Our question: which of 10 crystals of space group Cm has a maximum atomic spin moment of 1.10 μB, within 0.10 μB? We calculate the maximum atomic spin moment for one candidate at a time, with PBEsol in Quantum ESPRESSO.

We already know the mean nearest-neighbour distance of every candidate from earlier calculations. Here they are.

| candidate | mean nearest-neighbour distance (Å) |
|---|---|
| MnHgTe2 | 2.706 |
| MnCdSeS | 2.460 |
| MnZnTe2 | 2.634 |
| AlCo | 2.422 |
| MnCdTe2 | 2.708 |
| CoNi2Cu3 | 2.395 |
| CdCoSe2 | 2.399 |
| Co2Ni | 2.435 |
| LiTiV2O6 | 1.928 |
| Cr5Te3S5 | 2.448 |

In earlier results for crystals of space group Cm, mean nearest-neighbour distance and maximum atomic spin moment mostly rise together. So we pick candidates by their mean nearest-neighbour distance.

1. Our first calculation is for Co2Ni. It gives 1.74 μB.
2. Since the value exceeds the target, the next candidate should have a smaller mean nearest-neighbour distance. This is CoNi2Cu3, at 2.395 Å, which yields 1.69 μB.
3. Above the target, so the next candidate should have a smaller mean nearest-neighbour distance. LiTiV2O6, at 1.928 Å, gives 1.14 μB.

We have found the crystal we were looking for. The search is over.